### Search among films that contain gallium for a given ionisation energy

Of 12 films that contain gallium, one with an ionisation energy of 5.645 eV, within 0.040 eV, is sought. Each candidate is calculated in turn with r2SCAN in VASP. Values of mean nearest-neighbour distance from earlier calculations are as follows.

| candidate | crystal structure | film | mean nearest-neighbour distance (Å) |
|---|---|---|---|
| GaAlSb2(010) | Pmc2_1 | 15.0 Å | 2.646 |
| Ga3AlN4(010) | Cm | 7.9 Å | 1.873 |
| Ga3Sb2As(100) | I-4m2 | 6.3 Å | 2.557 |
| Ga4Sb3As(010) | Cm | 4.3 Å | 2.511 |
| AlGaSbAs(11-20) | R3m | 4.2 Å | 2.453 |
| GaIn2P3(010) | Imm2 | 18.2 Å | 2.430 |
| Al2GaInSb2P2(010) | Cm | 4.1 Å | 2.402 |
| AlGa2InP4(010) | Cm | 9.8 Å | 2.358 |
| GaBN2(11-20) | P3m1 | 7.2 Å | 1.603 |
| GaCuS2(110) | I-42d | 3.8 Å | 2.213 |
| Ga4CdAs4S(11-20) | R3m | 4.0 Å | 2.369 |
| GaInTeS2(010) | Imm2 | 7.5 Å | 2.431 |

Among films that contain gallium, a larger mean nearest-neighbour distance has mostly gone with a lower ionisation energy in earlier results. The choice of candidate follows this trend.

1. For AlGaSbAs(11-20), the first candidate, the ionisation energy is 5.433 eV.
2. Too low. Next candidate, smaller in mean nearest-neighbour distance: GaCuS2(110) (2.213 Å), with 5.936 eV.
3. A straight line through the last two results puts the target at a mean nearest-neighbour distance of about 2.352 Å. Nearest among those left: AlGa2InP4(010) (2.358 Å), which gives 5.669 eV.

The result matches the target 5.645 eV, so this is the crystal looked for. The search stops after three runs.